Finding the biaxial strain in the (001) plane at which Mg2ZnO3 (I4/mmm) reaches a target density

The aim is to find the biaxial strain in the (001) plane at which the density of Mg2ZnO3 (I4/mmm) equals 4.49 g/cm³ to within 0.01 g/cm³. I use optB88-vdW calculations carried out with SIESTA. The settings available to me were -1.6, -0.8, 0, +0.8 and +1.6 %, and I have no results in between.

I start at 0 % and obtain 4.59 g/cm³.

At this point my result was too high. It is known that stretching a crystal usually lowers its density, so the next setting I chose was +0.8 %, and it yielded 4.54 g/cm³.

A linear estimate from the last two points gives about +1.60 %. I therefore run at +1.6 %, the nearest available setting, and get 4.49 g/cm³.

The result agrees with 4.49 g/cm³ within the tolerance, which concluded the search. In total I made three runs.